### Searching crystals of space group P-6m2 for a set effective electron mass

The task was to find, among 9 crystals of space group P-6m2, one whose effective electron mass was 0.304 mₑ within 0.020 mₑ. Candidates were calculated one at a time with LDA in CP2K 2026.2.

From earlier calculations, the candidates had the following values of minimum direct gap:

| candidate | minimum direct gap (eV) |
|---|---|
| BP | 0.687 |
| GaInSe2 | 0.405 |
| InBPN | 0.827 |
| AlSe | 2.001 |
| GaN | 1.800 |
| MoSeS | 0.892 |
| Ca2IBr3 | 3.215 |
| GaBP2 | 0.602 |
| Ga2B2AsN3 | 0.641 |

Earlier results for crystals of space group P-6m2 showed that those with a larger minimum direct gap mostly had a larger effective electron mass, and this guided the choice.

1. The search began with AlSe, at 0.717 mₑ.
2. Too high: the next choice was MoSeS, whose minimum direct gap was smaller at 0.892 eV. The result was 0.631 mₑ.
3. Since the result was too high, we chose GaBP2, with a smaller minimum direct gap of 0.602 eV. It gave 0.290 mₑ.

It met the target of 0.304 mₑ, so no further crystals were examined.